Among 13 films with (0001) faces, the search looks for an ionisation energy of 2.68 eV, within 0.20 eV. Each candidate is calculated in turn with PBE in GPAW 26.7.0. Structural relaxation used a different method, PBEsol. The table lists the band gap of every candidate, taken from earlier calculations.

| candidate | crystal structure | film | band gap (eV) |
|---|---|---|---|
| Mg2Pt3O8(0001) | R-3m | 9.7 Å | 1.8 |
| In2O3(0001) | R-3c | 7.3 Å | 1.7 |
| Si2SO3(0001) | – | 7 Å, S at the surface | 3.1 |
| Na3Bi(0001) | P6_3/mmc | 9.6 Å | 0.2 |
| CaMg2Sb2(0001) | – | 8 Å, Mg at the surface | 1.5 |
| Ba3GaN3(0001) | – | 8 Å, Ga at the surface | 0.6 |
| Lu2S3(0001) | R-3c | 12.0 Å | 2.2 |
| Si3N4(0001) | – | 7 Å, N at the surface | 1.8 |
| Si15Sb2N18(0001) | – | 7 Å, Sb at the surface | 1.5 |
| Li2MnO2(0001) | P-3m1 | 15.7 Å | 0.2 |
| Si(0001) | P6_3/mmc | 6.3 Å, H-capped | 1.3 |
| LiNbO3(0001) | R-3 | 18.9 Å | 4.0 |
| Li2MgPb(0001) | P6_3/mmc | 4.3 Å | 0.3 |

Earlier results show a pattern for films with (0001) faces. Those with a larger band gap mostly also have a higher ionisation energy, which guides the next pick.

The first candidate is Si15Sb2N18(0001). Its ionisation energy comes out at 5.01 eV. The result exceeds the target, so the search moves to a smaller band gap: Na3Bi(0001) (0.2 eV) yields 2.83 eV. The result for Na3Bi(0001), 2.83 eV, is within tolerance. In all, two runs.